The task is to find a crystal with a formation energy of -0.410 eV/atom, within 0.030 eV/atom. There are 13 crystals that contain vanadium to choose from. We calculate them one by one with MACE-MPA-0 in MACE.

The table shows the volume per atom for each candidate. These values come from earlier calculations.

```
candidate,volume per atom (Å³)
V3Sn (Pm-3n),15.29
VMo2N3 (Cmc2_1),9.65
V6PdPt (Pm-3),13.85
V3Mn3Sn2 (Pm),14.89
VTl3Se4 (I-43m),29.67
Ti3VCo8Sn4 (Pm-3m),13.78
V6PdPt (P4/mmm),13.82
V3CrMoN5 (P3m1),8.92
VWSi4 (C2/m),13.18
VFeAs2 (Pmn2_1),14.54
VPtRu3Si5 (P4mm),12.89
TiV2W3N6 (Imm2),9.48
TaVCN (P3m1),10.23
```

For crystals that contain vanadium, earlier results link volume per atom and formation energy. Where the volume per atom is larger, the formation energy is mostly higher too. This helps us pick candidates.

Our first choice is V3CrMoN5. The calculated formation energy is -0.768 eV/atom. The value is below the target. Next comes V3Mn3Sn2, whose volume per atom is larger at 14.89 Å³. The result is -0.017 eV/atom. Linear estimate puts the volume per atom at about 11.77 Å³, so VPtRu3Si5 (12.89 Å³) is next. It gives -0.480 eV/atom. The straight line through the last two results reaches the target at a volume per atom of about 13.19 Å³, and VWSi4 (13.18 Å³) is closest among those left. It gives -0.393 eV/atom. It is within the tolerance, so the search ends with this crystal.